Task: find the biaxial strain in the (100) plane at which the density of WMoO6 (P4cc) reaches 5.889 g/cm³, within 0.008 g/cm³. Calculations with PBEsol in the unnamed code answer this. The available settings are limited to -1.5, -1, -0.5 and 0 %. No other values can be run.

At 0 %, the result is 5.789 g/cm³. Stretching a crystal usually lowers its density. As the value is too low, -1 % is the next setting to try. It gives 5.893 g/cm³.

That meets the target within the tolerance. The search stops here after two runs. Exactly 5.889 g/cm³ corresponds to roughly -0.962 %, by interpolation between the runs.